We wish to determine the pressure for which WMoSe2S2 (P3m1) has a change in volume per atom of -0.92 %, allowing a tolerance of 0.10 %. Each trial is a calculation with PBE+D3(BJ), carried out in VASP. The admissible settings for a run are 0.5, 1, 1.5 and 2 GPa. No other values can be treated.

At 2 GPa, the initial run gives -3.30 %. The first run was placed at one end of the range of settings, and its result came out too low. Only settings on one side are left to try, so the search moves to 1 GPa, which gives -1.80 %. Drawing a straight line through the two most recent points, we expect the target at roughly 0.41 GPa. The closest setting we can use is 0.5 GPa. It gives -0.95 %. The value -0.95 %, found at 0.5 GPa, satisfies the condition, and the search is complete after three runs.